The task is to find, among 13 single layers, a crystal with an ionisation energy of 5.3 eV within 0.1 eV. We use LDA in PySCF and treat the candidates one by one. Before these calculations, we relax the crystal structures with r2SCAN+rVV10.

Previous calculations provide the band gap of all candidates, and the following table summarizes them.

\begin{tabular}{lr}
\hline
candidate & band gap (eV) \\
\hline
BN & 4.56 \\
SnO & 2.50 \\
MoO3 & 1.71 \\
Ge2Sb2S5 & 0.56 \\
PbBr2 & 2.73 \\
SnSe & 1.01 \\
GeO & 2.11 \\
GeSnSeS & 0.97 \\
MoTe2 & 1.08 \\
Ge4TeSe3 & 1.11 \\
Ge2Sb2Se5 & 0.55 \\
WS2 & 1.88 \\
Sn3Se3S & 0.27 \\
\hline
\end{tabular}

Within single layers, a crystal with a larger band gap mostly also has a higher ionisation energy, according to earlier results. The choice of the next candidate rests on this. The first candidate is BN, and its ionisation energy comes out as 6.2 eV. Since the result exceeds the target, the next candidate has a smaller band gap. We take PbBr2 (2.73 eV) and find 7.4 eV. The rule of thumb fails for PbBr2, whose result lies further from the target. The band gap therefore does not determine everything, and we carry on. We are above the target and move to Ge2Sb2S5, whose band gap of 0.56 eV is smaller. This gives 5.5 eV. Drawing a straight line through the two latest results, we expect the target at a band gap of roughly 0.33 eV. Sn3Se3S, with 0.27 eV, lies nearest among the rest. It yields 5.1 eV. From a linear estimate through the last two points, the target requires a band gap near 0.42 eV. The nearest remaining candidate is Ge2Sb2Se5, at 0.55 eV, which gives 5.3 eV. The crystal therefore satisfies the condition, and the search stops here.